It is asked at which strain along [001] under uniaxial stress the density of states near the Fermi level of CuPt3 (Pmmm) reaches 1.353 states/eV per atom, within 0.006 states/eV per atom. The question is answered by calculations with PBE in VASP. The settings open to calculation are restricted to -2.4, -1.2, 0, +1.2 and +2.4 %.

At 0 %, the first run yields 1.389 states/eV per atom. This exceeds the target, but one run alone does not reveal how the value responds to the setting. A second run at −2.4 % gives 1.308 states/eV per atom. A linear estimate from the last two runs places the target at about −1.1 %. The run is therefore made at −1.2 %, the nearest available setting, and yields 1.351 states/eV per atom. With this result the target of 1.353 states/eV per atom is reached within the tolerance, and the search is ended.

All runs described in the preceding paragraphs are collected in the following table, in the order in which they were performed.

| strain (%) | DOS within 0.2 eV of the Fermi level (states/eV per atom) |
|---|---|
| 0 | 1.389 |
| −2.4 | 1.308 |
| −1.2 | 1.351 |